# Screening selenium-doped crystals that contain sulfur for a target change in volume per atom

This search looks among 8 selenium-doped crystals that contain sulfur for one whose change in volume per atom is 0.62 % within 0.02 %, calculating candidates one by one with LDA in VASP.

Earlier calculations provide the distance to the site's neighbours for every candidate, as summarised below.

<table>
<tr><th>candidate</th><th>crystal structure</th><th>defect</th><th>mean distance to neighbours (Å)</th></tr>
<tr><td>IrSbS</td><td>Pmn2_1</td><td>Se-doped, cell of 24 atoms</td><td>2.526</td></tr>
<tr><td>HfPtSn2S8</td><td>P3m1</td><td>Se-doped, cell of 36 atoms</td><td>2.659</td></tr>
<tr><td>MgSnTeS</td><td>R3m</td><td>Se-doped, cell of 52 atoms</td><td>2.725</td></tr>
<tr><td>FeS2</td><td>Pnnm</td><td>Se-doped, cell of 24 atoms</td><td>2.275</td></tr>
<tr><td>ZrSnS4</td><td>Imma</td><td>Se-doped, cell of 24 atoms</td><td>2.705</td></tr>
<tr><td>CdCoSb2S2</td><td>Pm</td><td>Se-doped, cell of 24 atoms</td><td>2.579</td></tr>
<tr><td>ZrS</td><td>P4/nmm</td><td>Se-doped, cell of 32 atoms</td><td>2.712</td></tr>
<tr><td>MgS</td><td>rock salt</td><td>Se-doped, cell of 32 atoms</td><td>2.628</td></tr>
</table>

Previous results for selenium-doped crystals that contain sulfur suggest that their change in volume per atom mostly falls as the distance to the site's neighbours rises, being smaller where the distance to the site's neighbours is larger. This relation guided which candidates were tried. The first candidate is Se-doped MgSnTeS, whose change in volume per atom comes out as 0.52 %. With the result too low, the search moves to Se-doped HfPtSn2S8, whose distance to the site's neighbours of 2.659 Å is smaller, and obtains 0.63 %. This is the crystal that was sought, and the search ends here.